Calculations with r2SCAN in VASP determine the strain along [010] under uniaxial stress at which Si5GePb2 (Cm) has a mean nearest-neighbour distance of 2.4628 Å, to within 0.0009 Å. Runs are available only at -3, -2, -1 and 0 %.

The search begins at 0 %, with a result of 2.4688 Å.

The last result was too high. Given that stretching a crystal usually moves its atoms apart, -2 % is chosen next. It yields 2.4564 Å.

A straight line through the last two runs reaches the target at about -1.0 %. The nearest available setting, -1 %, gives 2.4625 Å.

This meets the target of 2.4628 Å within tolerance, so no further runs are needed.